### Setting the biaxial strain in the (0001) plane to match a wanted density for SiSn (P-6m2)

At what biaxial strain in the (0001) plane does SiSn (P-6m2) reach a density of 4.65 g/cm³, to within 0.01 g/cm³? To find out, we run PBEsol calculations in Quantum ESPRESSO at several settings. You can choose from -2.4, -1.6, -0.8 and 0 %. Other settings cannot be run.

We start at 0 % and get 4.54 g/cm³.

So far the value is too low, and stretching a crystal usually lowers its density. That points to -1.6 % as the next setting, and it gives 4.66 g/cm³.

So -1.6 % is the setting we were looking for, with a value of 4.66 g/cm³, found in two runs.